## Identification of a crystal with a specified density of states near the Fermi level among crystals of space group C222 that contain tin

It is asked which of 11 crystals of space group C222 that contain tin has a density of states near the Fermi level of 0.416 states/eV per atom, within 0.005 states/eV per atom. The density of states near the Fermi level is calculated with PBE in VASP 6.6.1 for one candidate at a time. Values of the mean atomic mass, known beforehand for every candidate, are collected in the following table.

| candidate | mean atomic mass (u) |
|---|---|
| ZnPtSn8 | 121 |
| CuAuSn8 | 121 |
| AuPdSn8 | 125 |
| Cr2MoSn6 | 101 |
| ZnCoSn8 | 107 |
| PdPtSn8 | 125 |
| CuPdSn8 | 112 |
| ZnFeSn8 | 107 |
| CuAgSn8 | 112 |
| ZnNiSn8 | 107 |
| AuPtSn8 | 134 |

In earlier results for crystals of space group C222 that contain tin, the density of states near the Fermi level mostly falls as the mean atomic mass rises, a higher mean atomic mass going with a lower density of states near the Fermi level. This trend guides the selection.

1. The first candidate is Cr2MoSn6, for which a density of states near the Fermi level of 0.738 states/eV per atom is obtained.
2. To lower the result, a crystal with a higher mean atomic mass is required, and AuPtSn8, with 134 u, is selected. It gives 0.415 states/eV per atom.

Since this value lies within the tolerance, the crystal is identified as the one that was sought, two runs having been made in all.